The question was which of 11 crystals that contain molybdenum has a density of states near the Fermi level of 0.610 states/eV per atom, within 0.010 states/eV per atom. I calculated the density of states near the Fermi level one candidate at a time with WC in SIESTA 5.4.2. For guidance I had the mean atomic mass of all candidates already, as in this table.

| candidate | structure | mean atomic mass (u) |
|---|---|---|
| WMoN2 | P3m1 | 76.95 |
| NbMoN2 | P-3m1 | 54.22 |
| TiMo3N4 | P2/m | 48.97 |
| MoP | NiAs type | 63.46 |
| MoP | P6_3/mmc | 63.46 |
| Ti2GaMo | P4/mmm | 65.35 |
| Al5Mo | R32 | 38.48 |
| WMo | Cmm2 | 139.90 |
| NbMoCN | R3m | 53.72 |
| TiMoN | Imma | 52.61 |
| AgMo3 | Cu3Au type | 98.93 |

The guide here was a trend from earlier results for crystals that contain molybdenum, in which a higher mean atomic mass mostly comes with a higher density of states near the Fermi level. First up was Al5Mo, with a result of 0.266 states/eV per atom. With the result too low, AgMo3 came next because of its higher mean atomic mass (98.93 u). It gave 0.610 states/eV per atom. That puts it within the tolerance, so I stopped the search with this crystal.